# Tuning the in-plane stress of NbVN2 (P-6) by biaxial strain in the (0001) plane

The question here concerns NbVN2 (P-6): for what biaxial strain in the (0001) plane is its in-plane stress equal to 19.78 GPa, within 2.00 GPa? I address it with r2SCAN, as implemented in the unnamed code. The available data are limited to the settings -3, -1.5, +1.5 and +3 %.

The first run, at +1.5 %, gives 10.96 GPa. The search has so far produced a value that is too low. As more stretching needs more tensile stress, the setting to try next is +3 %. Its result is 20.69 GPa. That is close enough to 19.78 GPa, and the search is complete.